Calculations with PBE+D3(BJ) in the unnamed plane-wave code search 12 point defects in crystals that contain tantalum for a change in volume per atom of −0.516 %, within 0.060 %. One candidate is calculated at a time. Earlier calculations provide the distance to the site's neighbours of all candidates. They are collected in the table below.

| candidate | crystal structure | defect | mean distance to neighbours (Å) |
|---|---|---|---|
| TaSe2 | P6_3/mmc | Bi-doped, cell of 24 atoms | 2.81 |
| Ta2WMoS8 | Cm | P-doped, cell of 24 atoms | 2.45 |
| TaS2 | P6_3/mmc | 2.78% Cl | 2.57 |
| TaSnSe2S2 | Pm | As-doped, cell of 24 atoms | 2.69 |
| TaMo3Se2S6 | Pm | N-doped, cell of 24 atoms | 2.00 |
| TaMo3S8 | P-6m2 | 12.5% N | 2.04 |
| TiTaMo2S8 | Pmm2 | Cl-doped, cell of 48 atoms | 2.49 |
| TaMoSeS3 | P3m1 | As-doped, cell of 24 atoms | 2.61 |
| TaNbW2S8 | Cm | Mo-doped, cell of 24 atoms | 2.42 |
| TaPt3Se6S2 | Pm | N-doped, cell of 36 atoms | 2.08 |
| TaW3Te2S6 | P3m1 | As-doped, cell of 36 atoms | 2.79 |
| TaWSeS3 | P3m1 | 25% Nb | 2.51 |

Among point defects in crystals that contain tantalum, a larger distance to the site's neighbours mostly goes with a larger change in volume per atom, according to earlier results. The search made use of this.

1. First, N-doped TaPt3Se6S2 is tried. It gives a change in volume per atom of −0.674 %.
2. This falls short of the target. P-doped Ta2WMoS8 is chosen next, since its distance to the site's neighbours of 2.45 Å is larger. The result is −0.553 %.

This is the crystal that was looked for. No further crystals were checked.